Which of 15 crystals of four elements has an effective hole mass of 3.28 mₑ, within 0.08 mₑ? To find out, we calculate the effective hole mass of one candidate after another with PBE in VASP 6.6.1. Previous calculations have established the band gap of each candidate. These values are collected here.

| candidate | structure | band gap (eV) |
|---|---|---|
| Al3GaIn2As6 | Cm | 0.498 |
| SiGeSn2S8 | C2 | 1.672 |
| PbBIF4 | F-43m | 2.544 |
| ZnAl6SnN8 | Pm | 2.240 |
| Cs2Na2TeS | P4mm | 2.036 |
| Cs2HfI3Cl3 | R3m | 2.657 |
| Na4Bi3SbSe8 | R-3m | 1.115 |
| Mg4HfSnO8 | P2/m | 3.348 |
| HfSi4PbN8 | P1 | 0.913 |
| Na3LiNb4O12 | R3 | 4.014 |
| KGdSeO | R3m | 1.216 |
| Al5InSb5As | Cm | 0.504 |
| CsRbPb2Br6 | P4/mmm | 1.782 |
| HgWTeO6 | P-42_1m | 2.295 |
| Al3GaIn2Sb6 | C2 | 0.319 |

Earlier results for crystals of four elements show that those with a larger band gap mostly have a larger effective hole mass. This guides the choice of the next candidate. A first calculation, for Cs2Na2TeS, yields 1.10 mₑ. To bring the value up, we go to a larger band gap. The candidate Na3LiNb4O12, at 4.014 eV, gives 3.23 mₑ. This is the crystal that was looked for, so the search ends here.